## Matching a desired mean nearest-neighbour distance across crystals that contain cobalt

Calculations with VASP at the PBEsol level are applied to 15 crystals that contain cobalt, one at a time, to find a crystal whose mean nearest-neighbour distance is 2.409 Å within 0.010 Å.

Listed below is the known mean atomic mass of each candidate crystal.

| candidate | structure | mean atomic mass (u) |
|---|---|---|
| Fe3Co3NiPd2 | P31m | 68.4 |
| Co5Cu | P-62m | 59.7 |
| MnFe2CoB2 | Cm | 41.2 |
| Ti3VCo8Sn4 | Pm-3m | 71.3 |
| MnCoNi2 | Pmmm | 57.8 |
| CoNi12PdPt2 | Fmm2 | 78.7 |
| TiCo4Ir2W | Amm2 | 106.5 |
| CoNiCuSn | F-43m | 75.0 |
| Nb4Co7Ge6 | Im-3m | 71.8 |
| Co2Ru3Si10 | I4/mmm | 46.8 |
| CaCoNiSn2 | I-4m2 | 79.0 |
| VCoSi | half-Heusler | 46.0 |
| FeCo | Cmme | 57.4 |
| Co2PtRu2Si10 | R3m | 53.1 |
| Ta3Nb3Co2S12 | P321 | 66.2 |

Among crystals that contain cobalt, earlier results indicate that a higher mean atomic mass mostly goes together with a larger mean nearest-neighbour distance, which served as a guide in selecting the next candidate. The search starts with Co2PtRu2Si10, for which the calculation gives 2.349 Å. As the result falls short of the target, the search turns to a crystal with a higher mean atomic mass, namely Co5Cu (59.7 u), and obtains 2.452 Å. A straight line through the last two points indicates a mean atomic mass of about 56.9 u, and FeCo, whose mean atomic mass of 57.4 u is the nearest among the rest, returns 2.406 Å. With a result of 2.406 Å, FeCo satisfies the target of 2.409 Å, and the search ends after three runs.